Using LAK in VASP, the mean nearest-neighbour distance is calculated for candidates from 10 crystals of space group Pmm2 in turn until one lies within 0.030 Å of 2.086 Å. Known values of mean atomic mass for all candidates are listed here.

```
candidate    mean atomic mass (u)
TiNbW2C4                    69.56
NbWC2                       75.19
VWN2                        65.70
CaPbPBr                     89.54
Hf5W3Si6Ge2                109.86
BaPbPBr                    113.85
SrPbPBr                    101.42
NbVN2                       42.97
Si3Ge3SnC                   54.11
KScSn2O6                    41.75
```

In earlier results for crystals of space group Pmm2, the mean atomic mass and the mean nearest-neighbour distance mostly rise together: a higher mean atomic mass comes with a larger mean nearest-neighbour distance. This is used to select candidates.

The first calculation, for Hf5W3Si6Ge2, yields a mean nearest-neighbour distance of 2.635 Å.

Above target. Next is VWN2, chosen for its lower mean atomic mass (65.70 u), with the result 2.132 Å.

On a linear estimate, the target corresponds to a mean atomic mass of about 61.66 u. Among the candidates not yet tried, Si3Ge3SnC is closest with 54.11 u. Its result is 2.249 Å.

Against the trend, Si3Ge3SnC moves the result away from the target. The search continues, with mean atomic mass treated as a guide rather than a rule. Since the value is above the target, a crystal with a lower mean atomic mass is chosen next. This is KScSn2O6 (41.75 u), which gives 2.080 Å.

With this result the target of 2.086 Å is met, and the search stops after four runs.